Which of the crystals of space group I4/mmm has the wanted maximum zone-centre phonon frequency without LO shift

Which of 12 crystals of space group I4/mmm has a maximum zone-centre phonon frequency without LO shift of 347 cm⁻¹, within 20 cm⁻¹? We calculate the maximum zone-centre phonon frequency without LO shift for one candidate at a time with PET-MAD-S 1.6 in UPET. From earlier calculations, the candidates have these mean nearest-neighbour distances:

```
candidate  mean nearest-neighbour distance (Å)
Ti2MoN3                                 2.1100
Li4AgCl5                                2.5316
Zr2Ta3C5                                2.2345
Pb3Te2S                                 3.0763
Hf4WN5                                  2.2142
VSi2                                    2.5405
Ag5Cl4F                                 2.5297
Pb4P                                    3.1856
Mg5Te4S                                 2.7708
InCuSn                                  2.8102
AgBi2                                   3.1464
Ti4AlSi3                                2.7439
```

Earlier results for crystals of space group I4/mmm link the two properties: a larger mean nearest-neighbour distance usually means a lower maximum zone-centre phonon frequency without LO shift. We use this to choose.

First comes Ti2MoN3, with a result of 572 cm⁻¹.

The result exceeds the target, so a larger mean nearest-neighbour distance is needed. VSi2 has 2.5405 Å and gives 423 cm⁻¹.

A linear estimate from the last two points gives a mean nearest-neighbour distance of about 2.7601 Å. Of those left, Mg5Te4S comes nearest, with 2.7708 Å. It gives 346 cm⁻¹.

This crystal fits. No further candidate is needed.